# Tuning the volume per atom of Si2Ge2C (R3m) by biaxial strain in the (0001) plane

Si2Ge2C (R3m): which biaxial strain in the (0001) plane gives a volume per atom of 16.63 Å³, to within 0.03 Å³? Calculations with PBEsol in Quantum ESPRESSO 7.5 should answer this. Calculations are limited to the settings -3, -2, -1 and 0 %.

Began at 0 % and got 16.91 Å³. The result is too high, and stretching a crystal usually gives it more volume. Moved to -2 % accordingly, which gives 16.43 Å³. A straight line through the last two runs reaches the target at about -1.2 %. Nearest available setting is -1 %, which gives 16.65 Å³. That meets the target of 16.63 Å³ within tolerance. No further runs needed.

Each of the runs above appears in the following table, in chronological order.

| strain (%) | volume per atom (Å³) |
|---|---|
| 0 | 16.91 |
| -2 | 16.43 |
| -1 | 16.65 |